Searching crystals that contain molybdenum for a target mean nearest-neighbour distance

This search looks among 13 crystals that contain molybdenum for one whose mean nearest-neighbour distance equals 2.7425 Å, within 0.0300 Å. Candidates are calculated one after the other with PET-OMat-S in UPET.

The candidates are listed below together with their mean atomic mass, which does not need to be calculated.

\begin{tabular}{lr}
\hline
candidate & mean atomic mass (u) \\
\hline
Li2IrMoO6 (R-3) & 39.80 \\
SrMoO4 (I4\_1/a) & 41.26 \\
Ti3Mo3SiGe2 (P-62m) & 67.20 \\
HfMoAs4 (Cm) & 95.69 \\
Re2MoO9 (Cmmm) & 51.03 \\
TiCo2MoSi2 (P2\_1/m) & 52.98 \\
TiVMoN3 (P3m1) & 39.46 \\
TaReMoP3 (Amm2) & 92.67 \\
VMoSi4 (Cmmm) & 43.21 \\
Zr2Ru3MoSi3 (Amm2) & 73.98 \\
Ba2NiMoO6 (Fm-3m) & 52.53 \\
W7Mo (C2/m) & 172.85 \\
MoO3 (P6/mmm) & 35.99 \\
\hline
\end{tabular}

In earlier results for crystals that contain molybdenum, the mean nearest-neighbour distance mostly rises with the mean atomic mass, so that a higher mean atomic mass goes with a larger mean nearest-neighbour distance. The candidates are chosen accordingly.

Starting with MoO3, the calculated mean nearest-neighbour distance is 1.9091 Å. Since the value is too low, a candidate with a higher mean atomic mass is chosen next. This is W7Mo, whose mean atomic mass is 172.85 u, and its result is 2.7555 Å. With this result inside the tolerance, the crystal is identified, and the workflow stops after two runs.